At what share of P replaced by As is the mean nearest-neighbour distance of InP (zinc blende) equal to 2.552 Å, within 0.005 Å? PET-OMat-S+D3(BJ) calculations in UPET give the answer. The search is limited to 0, 25, 50, 75 and 100 %, as runs at other settings are not possible.

Starting at 100 % gives 2.649 Å. Starting at the extreme setting left a value that is too high. Every remaining setting lies on one side. The next run uses 50 % and gives 2.585 Å. A straight line through the last two runs reaches the target at about 24 %. The nearest available setting is 25 %, which gives 2.568 Å. A linear estimate from the last two runs puts the target near 1 %. The closest setting, 0 %, gives 2.551 Å. That result is close enough to 2.552 Å. The search stops after four runs.